Matching a target bulk modulus within a set of crystals of space group P3m1

The question here is which of 9 crystals of space group P3m1 has a bulk modulus of 20.0 GPa to within 1.0 GPa. We calculate the bulk modulus candidate by candidate with rev-vdW-DF2, using Quantum ESPRESSO.

We start from the volume per atom values of the candidates, which earlier calculations have already provided.

```
candidate  volume per atom (Å³)
AlSnPS                     24.4
ZnGeSe                     19.8
PbIBr                      38.7
CdGeSe                     23.4
HfSeS                      23.5
SnSeS                      24.7
MoSeS                      19.0
HgGeSe                     25.8
AlSiPS                     21.3
```

Among crystals of space group P3m1, a larger volume per atom has mostly gone together with a lower bulk modulus in earlier results. This trend guides which candidate we try next.

First in line is MoSeS. Its bulk modulus is 49.8 GPa.

This is too high, so we turn to a crystal with a larger volume per atom: PbIBr, whose volume per atom is 38.7 Å³. It gives 14.1 GPa.

To bring the result up, we pick a crystal with a smaller volume per atom, namely HgGeSe (25.8 Å³), and obtain 20.2 GPa.

This is close enough to 20.0 GPa to satisfy the tolerance, and we take this crystal as the result.